The aim here is to find the biaxial strain in the (0001) plane at which WMo3Se5S3 (P3m1) attains a band gap of 0.68 eV, to within 0.02 eV. The answer comes from calculations with PBE+D3(BJ), run in VASP 6.6.1. Calculations are available only at the following settings: -3, -1.5, 0, +1.5 and +3 %.

A first calculation at 0 % yields 0.64 eV. Too low, then, though one run cannot tell which way to adjust. A second run at -3 % produces 0.73 eV. A straight line through the previous two results meets the target at approximately -1.3 %. Running at the nearest available setting, -1.5 %, gives 0.68 eV. That is close enough to the target of 0.68 eV, so the search stops after three runs.